### Finding the strain along [001] under uniaxial stress at which Al4Sb2AsP (Cm) has the wanted mean nearest-neighbour distance

The question for Al4Sb2AsP (Cm) is at which strain along [001] under uniaxial stress its mean nearest-neighbour distance reaches 2.486 Å, within 0.001 Å. We answer it with PBEsol calculations in SIESTA 5.4.2. Only the settings -3, -1.5, 0, +1.5 and +3 % are available for runs.

Our first calculation was done at 0 %. It gives 2.478 Å. Our current value was too low. Physics helps here: stretching a crystal usually moves its atoms apart. That fixes the side of the next setting, +1.5 %, and the run there gave 2.486 Å. That result falls inside the tolerance, and the search ends after two runs.